An elastic constant C12 of 70.6 GPa, within 3.0 GPa, is sought among 9 crystals that contain boron. Candidates are calculated one after another with GFN1-xTB in tblite 0.8.0.

The following table shows the volume per atom for each candidate, taken from earlier calculations.

```
candidate,volume per atom (Å³)
Ga3BAs4 (P-43m),21.00
AlB4N5 (R3m),6.93
BP (zinc blende),11.97
GaB4N5 (R3m),6.98
AlB3P4 (P-4m2),14.13
B2PN (R3m),8.97
BN (wurtzite),5.91
InB3P4 (R3m),15.43
Al5B2As5P2 (R3m),19.11
```

In crystals that contain boron, the volume per atom and the elastic constant C12 mostly move in opposite directions, as earlier results show. Those with a larger volume per atom thus tend to have a lower elastic constant C12. This guided the search.

The search starts with AlB4N5. The result is 134.8 GPa. The value is too high. The search moves to a larger volume per atom. InB3P4, with 15.43 Å³, gives 68.7 GPa. This crystal is the one sought. The search needed two runs in total.